Out of 17 crystals that contain arsenic, which one has a longitudinal speed of sound of 5.826 km/s (within 0.090 km/s)? To find out, we calculated the longitudinal speed of sound for the candidates one after the other, using PBEsol in the unnamed code. To guide the search, the table shows the known mean atomic mass of each candidate.

```
candidate            mean atomic mass (u)
AlGa3Cd4As4S4 (R3m)                    70
TiNbAsC (P4/mmm)                       57
Sr2ZnAsP (Cmc2_1)                      69
Ca3Ag3AsP2 (P3)                        65
BeAl2SiAs4 (I-42m)                     49
GaIn3As2P2 (P-4m2)                     78
Sc5As4Se (I4/m)                        60
Ga2InAsP2 (Cc)                         65
Al2Ga4As3P3 (Pm)                       54
Ga2InAs3 (I-4m2)                       80
LiAl3As2Se2 (P-4m2)                    49
In6SbAs4P (Cm)                         95
BaAgAs (P6_3/mmc)                     107
Al4SbAsP2 (R3m)                        46
Sc3AgAs2Se2 (P-4m2)                    69
Al4As3P (Amm2)                         45
In5As2P3 (I-4m2)                       82
```

For crystals that contain arsenic, a higher mean atomic mass usually goes along with a lower longitudinal speed of sound, based on earlier results. This helped us choose the next candidate. The first candidate is Sc3AgAs2Se2, and its longitudinal speed of sound comes out as 3.915 km/s. The result is too low. Al4As3P, with a mean atomic mass of 45 u, is a candidate with a lower mean atomic mass, and it gives 6.197 km/s. The value is above the target, so we picked Al2Ga4As3P3, which has a higher mean atomic mass (54 u). Its result is 5.749 km/s. So this is the crystal we were looking for.